Let's find, for Ba2TiSnO6 (Pmm2), the biaxial strain in the (100) plane at which the band gap is 1.66 eV, allowing 0.03 eV either way. The calculations are done with PBE in CP2K 2026.2. Before guessing, remember that the setting can only be -2.4, -1.2, 0, +1.2 and +2.4 %, because those are the runs we are able to do.

Our first run is at 0 %, and it returns 1.50 eV. Since the value is below the target and one run doesn't show the direction, we add a second run at +1.2 %, which gives 1.34 eV. Drawing a straight line through these two points, the target falls at roughly -1.2 %. We go to -1.2 %, the closest setting we can use, and get 1.67 eV. Here the result is inside the tolerance, and the search is done after three runs.